## Finding the pressure at which ScNbO4 (P-4m2) reaches a target density

To answer at which pressure the density of ScNbO4 (P-4m2) reaches 5.44 g/cm³ within 0.03 g/cm³, runs with PBE in Quantum ESPRESSO are carried out. Only the settings 0, 5, 10, 15 and 20 GPa were available for the runs.

A first run is made at 0 GPa and gives 5.16 g/cm³. It is known that pressure raises the density. With the present value too low, the next run therefore uses 5 GPa, which yields 5.31 g/cm³. The last two runs, joined by a straight line, place the target at about 9.3 GPa. At 10 GPa, the nearest setting to that, the result is 5.44 g/cm³. This is within the tolerance, so the search ends here.